## Searching crystals that contain tantalum for a target density

We look for a density of 12.5 g/cm³, within 0.2 g/cm³, among 12 crystals that contain tantalum. One crystal is calculated at a time. The method is EAM, and the program is LAMMPS.

The mean atomic masses of all candidates are known in advance. They are shown below.

\begin{tabular}{lr}
\hline
candidate & mean atomic mass (u) \\
\hline
TaW3 (P4\_2/mmc) & 183.1 \\
Ta6Mo (C2/m) & 168.8 \\
Ta3W4Mo (Pm) & 171.8 \\
TaPt5 (C2/m) & 192.7 \\
TaMo (P4/mmm) & 138.4 \\
TaW3 (Pm-3n) & 183.1 \\
Ta3W (Fm-3m) & 181.7 \\
TiTaNi4 (F-43m) & 77.3 \\
TaW2Mo (Ama2) & 161.1 \\
TaW4Mo3 (Cmmm) & 150.5 \\
TiTa3 (Fm-3m) & 147.7 \\
TaW (Cmme) & 182.4 \\
\hline
\end{tabular}

The choice of candidate relies on earlier results for crystals that contain tantalum. In those results, the density is mostly higher where the mean atomic mass is higher. The first crystal tried is Ta6Mo, with a density of 15.9 g/cm³. This lies above the target. Next is TaMo, whose mean atomic mass is lower, at 138.4 u. Its result is 13.8 g/cm³. The value exceeds the target. The search moves to a lower mean atomic mass. TiTaNi4 has 77.3 u and gives 10.1 g/cm³. The search ends here without a match. Based on the results so far and the rule that guided the search, the wanted crystal should have a mean atomic mass between 77.3 u and 138.4 u. None of the untried candidates falls in that range. The closest result was that of TaMo, at 13.8 g/cm³.